Out of 14 films that contain manganese, we want one whose maximum atomic spin moment comes to 3.60 μB, with a tolerance of 0.05 μB. The maximum atomic spin moment is computed with PBE in Quantum ESPRESSO, one candidate after another.

Here are the mean nearest-neighbour distances of the candidates, all from earlier calculations.

```
candidate	crystal structure	film	mean nearest-neighbour distance (Å)
MnAlCoCu(110)	P4mm	4.2 Å	2.46
NbMnO4(100)	I-4m2	7.9 Å	1.90
MnGaCo2(110)	Heusler	6.1 Å	2.42
MnCoSi(100)	Pnma	11.4 Å	2.32
MnNi2Ge(110)	Heusler	8.2 Å	2.47
MnNi(110)	CsCl type	10.3 Å	2.48
CaMnO3(100)	Pnma	10.7 Å	1.93
MnCoSb(110)	half-Heusler	8.2 Å	2.45
MnS2(001)	Pa-3	11.0 Å	2.25
MnFeNiPd(100)	Ama2	8.6 Å	2.48
VMnO4(100)	Cmmm	6.4 Å	1.82
MnZnTe2(10-10)	P-3m1	3.6 Å	2.81
MnNiAs(110)	half-Heusler	10.0 Å	2.40
MnO2(001)	rutile	7.2 Å	1.84
```

Among films that contain manganese, a larger mean nearest-neighbour distance mostly goes with a larger maximum atomic spin moment, according to earlier results. That helps us decide which candidate to try. We start with NbMnO4(100), which gives 3.15 μB. To bring the result up, we choose MnS2(001), whose mean nearest-neighbour distance of 2.25 Å is larger. Its result is 2.85 μB. The result for MnS2(001) breaks the rule of thumb, a reminder that the mean nearest-neighbour distance is not the only factor. The search continues. To bring the result up, we choose MnZnTe2(10-10), whose mean nearest-neighbour distance of 2.81 Å is larger. Its result is 4.14 μB. We are above the target. The next crystal, MnNi(110), has a smaller mean nearest-neighbour distance (2.48 Å) and gives 3.62 μB. Its value is close enough to 3.60 μB, which makes it the crystal we wanted. The search took four runs.